Finding the biaxial strain in the (010) plane at which CoPtSi2 (P2_1) reaches a target volume per atom

At which biaxial strain in the (010) plane does the volume per atom of CoPtSi2 (P2_1) reach 12.640 Å³, within 0.010 Å³? This question is answered by calculations with PBEsol in GPAW. Calculations can be carried out only at the following settings: 0, +0.75, +1.5 and +2.25 %.

The first run, at 0 %, gives 12.507 Å³.

The value obtained so far is too low. Since stretching a crystal usually gives it more volume, the next run uses +1.5 %, which gives 12.639 Å³.

With this value the target of 12.640 Å³ is met within the tolerance, and the search is finished.